## Which strain along [111] under uniaxial stress gives SrTiO3 (cubic perovskite) the density we want?

At which strain along [111] under uniaxial stress does the density of SrTiO3 (cubic perovskite) reach 4.895 g/cm³, within 0.004 g/cm³? I answer this with PBE+U calculations in SIESTA. Runs are available at -1.6, -0.8, 0, +0.8 and +1.6 % and at no other setting.

Starting at 0 %, I obtain 4.914 g/cm³. The current result is too high. I use the fact that stretching a crystal usually lowers its density to choose the side, and run +0.8 %. The result is 4.893 g/cm³. The result lies within the tolerance, so I am done after two runs.